At which biaxial strain in the (001) plane does the density of In2AsP (P-4m2) equal 5.15 g/cm³, within 0.01 g/cm³? The question is answered by GFN1-xTB calculations in tblite 0.8.0. No settings other than -2.4, -1.2, 0, +1.2 and +2.4 % are accessible to calculation.

A first calculation at 0 % gives a value of 5.11 g/cm³. At this stage the result was too low. It is known that stretching a crystal usually lowers its density. Accordingly, the search moved to -1.2 %, where the calculated value was 5.16 g/cm³. This satisfies the tolerance. In total the search comprised two runs.